For 9 crystals of space group P4/mmm that contain nitrogen, the question is which one reaches an extinction coefficient at 589 nm of 3.2 within 0.1. One candidate after another is calculated with r2SCAN, using VASP.

Values of the band gap, taken from earlier calculations, are shown for every candidate in the table.

| candidate | band gap (eV) |
|---|---|
| CaMg2SbN | 0.46 |
| Lu2YAlN | 0.00 |
| CsZn4AsN2 | 0.00 |
| CaMg2AsN | 0.40 |
| LuY2AlN | 0.00 |
| CaMg2BiN | 0.00 |
| CaMg2PN | 0.64 |
| CsCd4AsN2 | 0.00 |
| CsMg4AsN2 | 0.85 |

Earlier results for crystals of space group P4/mmm that contain nitrogen show that those with a larger band gap mostly have a lower extinction coefficient at 589 nm, and this guides the choice.

Calculation begins with CaMg2PN, which gives 0.5. A smaller band gap is needed after this low result, and Lu2YAlN, at 0.00 eV, is calculated next, giving 3.2. The result matches the target of 3.2 within the tolerance, so this is the crystal that was looked for.